This search addresses the biaxial strain in the (0001) plane at which W4Te3Se5 (P3m1) attains a density of 9.56 g/cm³ (tolerance 0.02 g/cm³), using UPET 0.3.1 at the PET-OMat-S+D3(BJ) level. The accessible settings were limited to -1, 0, +1 and +2 %, and no intermediate values were considered.

A value of 9.71 g/cm³ results from the initial calculation at 0 %. +2 % was tried next, because the value so far was too high and stretching a crystal usually lowers its density. It gave 9.42 g/cm³.

Linear estimation based on the last two runs gives a setting of about +1.0 %. The run at +1 %, the closest available, results in 9.57 g/cm³. This result is within the tolerance, so the search was concluded.